### MgZnO2 (P4/mmm): setting the band gap by adjusting the biaxial strain in the (001) plane

You wanted to know what biaxial strain in the (001) plane brings the band gap of MgZnO2 (P4/mmm) to 2.631 eV, give or take 0.020 eV. I ran G0W0@PBE calculations in ABINIT to find out. These calculations start from structures relaxed earlier with PBE. We can run at 0, +1, +2 and +3 %, but not at anything in between or beyond those.

A first calculation at 0 % came out at 2.897 eV.

The first run used a setting at one end of the range, and its result was too high. That leaves only the settings on one side, so I tried +1 % next, which gave 2.762 eV.

Drawing a straight line through the last two results gives about +2.0 % for the target. The closest setting I could use was +2 %, and there the result was 2.645 eV.

That falls within the tolerance, so no further runs were needed.

The table below gathers all of those runs, in the order they were made.

```
strain (%)  band gap (eV)
0                   2.897
1                   2.762
2                   2.645
```